Among 12 crystals of space group P-6m2, one with a mean nearest-neighbour distance of 2.8715 Å, within 0.0400 Å, is sought. Candidates are calculated one at a time with rVV10 in VASP.

The mean atomic mass of each candidate is already known and is listed below.

```
candidate  mean atomic mass (u)
YPbAsI2                  124.97
WTeS                     114.50
AlB3N4                    14.43
MnBrN                     49.62
ZrMoTe4                  116.26
GaBSb2                    81.01
YGaIn2O6                  48.43
ReMoS4                    68.40
Al3BN4                    18.47
ZrVTe2S2                  76.91
NbFeSe2S2                 61.80
W3MoS8                    75.33
```

For crystals of space group P-6m2, earlier results show that a higher mean atomic mass mostly goes with a larger mean nearest-neighbour distance, and this guides the choice.

The first candidate is YPbAsI2, with a mean nearest-neighbour distance of 3.0997 Å. Since the result lies above the target, the next candidate should have a lower mean atomic mass. The choice is WTeS (114.50 u), giving 2.6157 Å. A linear estimate from the last two results places the target near a mean atomic mass of 120.03 u. The closest remaining candidate is ZrMoTe4 (116.26 u), which gives 2.8633 Å. With this value inside the tolerance, the search is complete after three runs.